Looking through crystals of four elements for a given volume per atom

Using PBE+U in VASP, we calculate the volume per atom of 10 crystals of four elements one at a time until one comes to 11.45 Å³, within 0.20 Å³. Each candidate comes with a known mean atomic mass, as listed below.

```
candidate	mean atomic mass (u)
MgVCrO5 (C2/c)	26
Cs3Mn2ZnF9 (P6_3/mmc)	50
VCrCoO4 (Imma)	32
MnCuPO4 (Cmcm)	30
NbMnPb2O6 (P2_1/m)	66
ZrMnSiO5 (P-1)	32
LiVMo2O8 (C2/c)	31
RbMnGeO4 (Pna2_1)	40
CsMnPO4 (Pnma)	40
Nb2V2Co2O9 (P-3c1)	37
```

To choose the next candidate, we rely on a trend seen in earlier results for crystals of four elements: a higher mean atomic mass mostly comes with a larger volume per atom.

1. We start with NbMnPb2O6, which gives 13.49 Å³.
2. The result is above the target, so we pick a crystal with a lower mean atomic mass. Cs3Mn2ZnF9, at 50 u, gives 17.27 Å³.
3. With Cs3Mn2ZnF9, the result went away from the target, contrary to the rule of thumb. Clearly the mean atomic mass is not the whole story, but we continue. To bring the result down, we choose MgVCrO5, whose mean atomic mass is lower at 26 u. The calculation gives 11.37 Å³.

So this is the crystal in question, and no further candidates need to be checked.